# What strain along [001] under uniaxial stress gives SrO (rock salt) the density we want?

The aim is to find the strain along [001] under uniaxial stress that gives SrO (rock salt) a density of 5.093 g/cm³, within 0.006 g/cm³. This is worked out with a series of calculations using PBEsol in Quantum ESPRESSO. Only -2, -1, 0, +1 and +2 % are available as settings for the runs.

The search opens at −2 %, with a result of 5.177 g/cm³. Physics gives a clear hint here, since stretching a crystal usually lowers its density. As the value so far is too high, the next step is 0 %, which yields 5.119 g/cm³.

Drawing a straight line through the last two results puts the target near +0.9 %. We take +1 %, the closest setting on offer, and get 5.089 g/cm³. That is within the tolerance, so the search ends here after three runs.